## Which of the crystals that contain mercury has the effective electron mass we want?

In this exercise I search 9 crystals that contain mercury for an effective electron mass of 0.07 mₑ, within 0.01 mₑ, calculating one candidate at a time with PBE in VASP.

From earlier calculations I already know the band gap of every candidate:

| candidate | structure | band gap (eV) |
|---|---|---|
| BeCd2HgS4 | Pm | 1.002 |
| Mg6HgTe7 | R3m | 0.809 |
| ZnHgSiSe4 | I-4 | 1.163 |
| KScHg2F8 | Cm | 1.986 |
| Ga2HgS4 | P-42m | 1.183 |
| ZnCdHg2S4 | Cm | 0.307 |
| Be3HgO4 | Amm2 | 1.222 |
| Mg3HgTe4 | R3m | 0.673 |
| Zn2Cd2HgSe3S2 | Cm | 0.420 |

I choose the candidates using a trend from earlier results: among crystals that contain mercury, the effective electron mass is mostly larger where the band gap is larger.

1. My first calculation is for Mg3HgTe4, which gives 0.09 mₑ.
2. Too high. The next candidate should have a smaller band gap, so I pick Zn2Cd2HgSe3S2 (0.420 eV), which gives 0.06 mₑ.

With this result I have found the crystal I was looking for.